# A screen of crystals that contain zinc by maximum zone-centre phonon frequency without LO shift

Which of 14 crystals that contain zinc reaches a maximum zone-centre phonon frequency without LO shift of 296.7 cm⁻¹, to within 6.0 cm⁻¹? Candidates are calculated in turn with Stillinger-Weber in LAMMPS. The table below lists the volume per atom of every candidate, taken from earlier calculations.

```json
[
  {"candidate": "Zn3Cd3Te4S2 (Pm)", "volume per atom (Å³)": 27.91},
  {"candidate": "Zn2Cd2TeSe3 (Fmm2)", "volume per atom (Å³)": 26.60},
  {"candidate": "ZnCd2Hg2S5 (Cm)", "volume per atom (Å³)": 23.86},
  {"candidate": "ZnCd3Se4 (P2_1)", "volume per atom (Å³)": 26.38},
  {"candidate": "ZnHg5SeS5 (P2)", "volume per atom (Å³)": 24.66},
  {"candidate": "ZnHg2S3 (I-4m2)", "volume per atom (Å³)": 23.21},
  {"candidate": "ZnCd2Hg2Se5 (Imm2)", "volume per atom (Å³)": 26.80},
  {"candidate": "Zn3Cd2Te4Se (R3m)", "volume per atom (Å³)": 29.29},
  {"candidate": "Zn3Hg2Se4S (R3m)", "volume per atom (Å³)": 24.26},
  {"candidate": "Zn6CdTe4Se3 (R3m)", "volume per atom (Å³)": 26.51},
  {"candidate": "Zn3CdTe3Se (Pmm2)", "volume per atom (Å³)": 28.18},
  {"candidate": "Zn3Hg5Se7S (R3m)", "volume per atom (Å³)": 25.59},
  {"candidate": "Zn2CdHgSe4 (R3m)", "volume per atom (Å³)": 25.18},
  {"candidate": "Zn5Cd2Te7 (R3m)", "volume per atom (Å³)": 29.88}
]
```

The choice is guided by earlier results for crystals that contain zinc: in these, a larger volume per atom mostly comes with a lower maximum zone-centre phonon frequency without LO shift.

1. The search opens with ZnCd3Se4, at 310.1 cm⁻¹.
2. The value is too high, which points to a larger volume per atom. The next candidate, ZnCd2Hg2Se5 at 26.80 Å³, gives 303.4 cm⁻¹.
3. This is too high, so a crystal with a larger volume per atom is next: Zn3CdTe3Se, with 28.18 Å³. It gives 299.5 cm⁻¹.

This crystal is the one sought, which ends the search after three runs.